# Finding the biaxial strain in its plane that gives WMoS4 (single layer) a chosen maximum zone-centre phonon frequency without LO shift

We want the biaxial strain in its plane that brings the maximum zone-centre phonon frequency without LO shift of WMoS4 (single layer) to 436.3 cm⁻¹, to within 0.6 cm⁻¹. Calculations with PET-OMat-S in UPET are used to find it. The workflow can run calculations only at 0, +0.75, +1.5 and +2.25 %.

The first run, at 0 %, gives 447.0 cm⁻¹. The first run used the setting at one end of the available range, and its result was too high. That leaves only the settings on one side, so the workflow moves on to +1.5 %, which gives 439.6 cm⁻¹. Fitting a straight line to the last two runs places the target at about +2.17 %. We take +2.25 %, the nearest available setting, which yields 435.9 cm⁻¹. With that, the target is reached within the tolerance and the workflow stops.